Search for the biaxial strain in the (001) plane at which Pt5Mo (Cm) reaches a given volume per atom

Task: find the biaxial strain in the (001) plane at which the volume per atom of Pt5Mo (Cm) reaches 15.335 Å³, within 0.020 Å³. Each run calculates the volume per atom with MEAM in LAMMPS. Each run must use one of the following settings: 0, +1, +2 and +3 %.

The first run, at 0 %, gives 14.943 Å³. The value is too low, and stretching a crystal usually gives it more volume. The next setting is therefore +2 %, with a result of 15.191 Å³. The linear estimate from the last two runs is about +3.2 %. The next run uses the nearest available setting, +3 %, and gives 15.324 Å³. That is close enough to 15.335 Å³, and no further runs are made.